We want the compressive stress along z that brings the shortest interatomic distance of MoSi2 (P6_222) to 2.554 Å, with a tolerance of 0.001 Å. To find it, we run calculations with r2SCAN in the unnamed code at several settings. For this exercise, a calculation can be done at -1, 0, 1 and 5 GPa, but not in between or beyond these values.

Our first try is at 0 GPa, and it comes out at 2.550 Å. The value is below the target, but a single run does not show the direction. A second run at 5 GPa gives 2.527 Å. A linear estimate from the last two runs puts the target at roughly −0.9 GPa. The nearest setting we can use is −1 GPa, which gives 2.554 Å. This meets the target of 2.554 Å within the tolerance, which took three runs in all.